On the share of Se replaced by S required for a target formation energy in ZrSnSe4 (single layer)

The aim is to find the share of Se replaced by S that brings the formation energy of ZrSnSe4 (single layer) to -0.9810 eV/atom within 0.0090 eV/atom, using PET-MAD-S 1.6 calculations performed in UPET 0.3.1. The available runs are restricted to the settings 0, 25, 50, 75 and 100 %.

At 50 %, the first run yields -1.0149 eV/atom. As the value is too low and its dependence on the setting is not yet known, the next run is placed at 100 %. It gives -1.1236 eV/atom. A straight line through the last two runs reaches the target at about 34 %. The nearest available setting is 25 %, which gives -0.9774 eV/atom. With this result the target of -0.9810 eV/atom is met within the tolerance, and the search ends.